Candidates come from a set of 8 crystals of space group C2/m, and HLE17 calculations in VASP give the band gap of each in turn until one reaches 2.71 eV, within 0.10 eV. All calculations use structures relaxed beforehand with r2SCAN.

Below, each candidate appears with its known mean atomic mass.

| candidate | mean atomic mass (u) |
|---|---|
| W2S3O3 | 64.0 |
| SnO2 | 50.2 |
| CaV2O6 | 26.4 |
| ZrO2 | 41.1 |
| Ag3BiTe4 | 130.4 |
| Au3BiTe4 | 163.8 |
| Al2AgAuO4 | 52.9 |
| TiO2 | 26.6 |

Among crystals of space group C2/m, a higher mean atomic mass mostly goes with a smaller band gap, according to earlier results. The search uses this to choose among the candidates.

For the first candidate, SnO2, the calculation yields a band gap of 1.43 eV. This is too low, so the next candidate has a lower mean atomic mass: CaV2O6, at 26.4 u. It gives 2.72 eV. This crystal matches the target of 2.71 eV, so no further candidate is needed.